# Target basal-plane product of resistivity and mean free path among crystals that contain nickel

Search over 9 crystals that contain nickel for a basal-plane product of resistivity and mean free path of 14.663 ×10⁻¹⁶ Ω m² within 0.300 ×10⁻¹⁶ Ω m². Method: PBEsol in VASP 6.6.1, one candidate per run. Known volumes per atom of the candidates, from earlier calculations:

```
candidate           volume per atom (Å³)
NiCu3 (P4/mmm)                    11.058
CaNi2As2 (I4/mmm)                 16.058
CoNiMo (P3m1)                     12.145
Al3NiAg2 (P4/mmm)                 14.464
NiCu2AuSn2 (I4mm)                 16.103
MnFeNiPd (P3m1)                   11.361
FeCo2Ni (P-6m2)                   10.540
LuNi2SiB2 (I4/mmm)                12.299
NiCu2Ag (P4/mmm)                  12.408
```

Earlier results for crystals that contain nickel show that those with a larger volume per atom mostly have a larger basal-plane product of resistivity and mean free path. This guides the choice.

First: Al3NiAg2, giving 12.951 ×10⁻¹⁶ Ω m². The result is too low. CaNi2As2, with the larger volume per atom of 16.058 Å³, follows and gives 14.606 ×10⁻¹⁶ Ω m². This is the crystal sought. The search took two runs.